We have 10 crystals of the CsCl type. We want one with a bulk modulus of 90.58 GPa, give or take 5.00 GPa. Each candidate is calculated separately with SCAN in VASP. For each candidate, the mean nearest-neighbour distance has been calculated before. These values are collected below.

```json
[
  {"candidate": "ScCu", "mean nearest-neighbour distance (Å)": 2.80},
  {"candidate": "MgAg", "mean nearest-neighbour distance (Å)": 2.83},
  {"candidate": "CuPd", "mean nearest-neighbour distance (Å)": 2.57},
  {"candidate": "CdAg", "mean nearest-neighbour distance (Å)": 2.88},
  {"candidate": "HfRu", "mean nearest-neighbour distance (Å)": 2.77},
  {"candidate": "MgPd", "mean nearest-neighbour distance (Å)": 2.71},
  {"candidate": "AlPd", "mean nearest-neighbour distance (Å)": 2.63},
  {"candidate": "ScAu", "mean nearest-neighbour distance (Å)": 2.91},
  {"candidate": "ZrRu", "mean nearest-neighbour distance (Å)": 2.82},
  {"candidate": "CaPd", "mean nearest-neighbour distance (Å)": 3.03}
]
```

Earlier results for crystals of the CsCl type show a trend. Those with a larger mean nearest-neighbour distance mostly have a lower bulk modulus. We use this to guide our choice.

First we calculate AlPd. The result is 177.89 GPa. The value lies above the target. The next candidate should have a larger mean nearest-neighbour distance. CdAg has 2.88 Å, and it gives 93.94 GPa. That is a match. The crystal meets the target of 90.58 GPa, and the search ends after two runs.